Which of 13 crystals that contain aluminium has a bulk modulus of 84.20 GPa within 6.00 GPa? Candidates are calculated one after the other with PBEsol in VASP. Values of formation energy for each candidate, from earlier calculations, are listed below.

```
candidate      structure  formation energy (eV/atom)
AlInCu2O4           P2/m                      -1.612
ScAl2N3            I-4m2                      -1.494
Al3Ga3SbAs3P2         Cm                      -0.332
AlGaIn2Sb4           R3m                      -0.073
RbHf2AlO6         P4/mmm                      -2.989
Al5Cu             I4/mcm                      -0.031
Al3GaIr4           Im-3m                      -0.802
Ta2AlCu             Pmmm                      -0.059
Al5Ru               Pmmm                      -0.238
ScAlAs2           P4/mmm                      -0.739
Al4NiRh3           Im-3m                      -0.956
AlInBiP             P3m1                      -0.055
AlInAs2           Pmn2_1                      -0.305
```

Earlier results for crystals that contain aluminium show that those with a higher formation energy mostly have a lower bulk modulus. This guides the choice of candidates.

First run: AlInCu2O4, with a bulk modulus of 155.32 GPa. Since the value is above the target, ScAlAs2 is chosen next for its higher formation energy of -0.739 eV/atom. It yields 87.25 GPa. This meets the target of 84.20 GPa, so the search ends with this crystal after two runs.